# Cd2SeS (C2/m): adjusting biaxial strain in the (100) plane to reach a set volume per atom

The volume per atom of Cd2SeS (C2/m) should come to 22.041 Å³, within 0.040 Å³. The biaxial strain in the (100) plane that achieves this is sought with PBE in GPAW. At -1.5, -0.75, 0, +0.75 and +1.5 % a run is possible, and at no other setting.

Starting at +1.5 % yields 22.702 Å³. Current value: too high. It is known that stretching a crystal usually gives it more volume. Accordingly, 0 % comes next and gives 22.283 Å³. The last two results, joined by a straight line, point to about -0.87 %. At -0.75 %, the closest setting, the value is 22.062 Å³. That is within the tolerance of the target, so the search ends.